### The biaxial strain in the (0001) plane that gives Ca3Ag3As2P (P-6) a chosen density

For Ca3Ag3As2P (P-6), the density depends on biaxial strain in the (0001) plane. The aim is a value of 5.64 g/cm³, within 0.02 g/cm³. The calculations are done with PBEsol in the unnamed plane-wave code. The settings at which a calculation may be performed are restricted to -2.4, -1.2, 0, +1.2 and +2.4 %.

The first run is at 0 %. It gives 5.74 g/cm³.
So far the result was too high. It is known that stretching a crystal usually lowers its density. That pointed to +2.4 % as the next setting. The run gave 5.57 g/cm³.
A linear estimate puts the target near +1.4 %. The nearest setting available is +1.2 %. There the result is 5.65 g/cm³.
The target is 5.64 g/cm³, and this is within the tolerance. We stop here.